Matching a specified volume per atom among crystals that contain cadmium

Target: volume per atom of 24.80 Å³, tolerance 0.50 Å³. Candidates: 12 crystals that contain cadmium. Method: PBEsol+D3. Program: GPAW 26.7.0. Calculations are made one candidate at a time.

Each candidate is listed with its mean atomic mass, which does not need to be calculated.

| candidate | mean atomic mass (u) |
|---|---|
| ZnCdSe2 (P-4m2) | 83.9 |
| CdPbP2 (I-42d) | 95.4 |
| CdSiP2 (I-42d) | 50.6 |
| CsCdBr3 (cubic perovskite) | 97.0 |
| CdGeP2 (I-42d) | 61.7 |
| Cs2CdPbI6 (Fm-3m) | 134.7 |
| CaCdSn2O6 (R3) | 48.6 |
| Cd2SnPbP4 (I-4) | 84.3 |
| CdSiAs2 (I-42d) | 72.6 |
| CsCdCl3 (cubic perovskite) | 70.3 |
| Cd2SeS (P-6m2) | 84.0 |
| CdZnS2 (P3m1) | 60.5 |

The choice is guided by earlier results for crystals that contain cadmium: in these, the volume per atom is mostly larger where the mean atomic mass is higher.

1. The first candidate is CaCdSn2O6. Its volume per atom is 13.00 Å³.
2. Since the value falls short of the target, the search moves to a higher mean atomic mass. Cd2SnPbP4, at 84.3 u, gives 25.03 Å³.

The search is complete: the crystal sought has been identified after two runs.